The aim here is to find the strain along [010] under uniaxial stress at which NaLaZn2Ag2 (Cm) has a transverse strain of 0.3 %, give or take 0.1 %, using calculations with PBE in SIESTA. Only certain settings are open to the calculations here, namely -1.6, -0.8, +0.8 and +1.6 %.

At +0.8 %, the starting point, the result is -0.2 %. Because a crystal that is stretched in one direction usually shrinks across it, a value that is too low points towards -1.6 %. Running that setting yields 0.6 %. The linear estimate from the two latest runs is about -0.70 %. Running at -0.8 %, the nearest possible setting, gives 0.3 %. The result is within the tolerance, so the search finishes after three runs.

For reference, all the runs are gathered in the table that follows, in the order they were made.

```
strain (%)  transverse strain (%)
0.8                          -0.2
-1.6                          0.6
-0.8                          0.3
```